### Finding the biaxial strain in the (010) plane at which W3MoS8 (Imm2) reaches a chosen band gap

For W3MoS8 (Imm2), the question is what biaxial strain in the (010) plane gives a band gap of 0.97 eV, within 0.01 eV. Runs at different settings were calculated in VASP with r2SCAN. For the relaxation of the crystal structures, PBE+D3(BJ) was used, a different method from the one behind these values. No settings other than -2, -1, 0, +1 and +2 % can be used in the calculations.

The value at 0 %, the first setting tried, is 0.95 eV.

This is lower than the target. To see which direction helps, a second run is made at +1 %, with a result of 0.90 eV.

This moved away from the target, so the next run goes in the other direction, to −1 %. This gives 0.97 eV.

The result is within the tolerance, so the search is complete after three runs.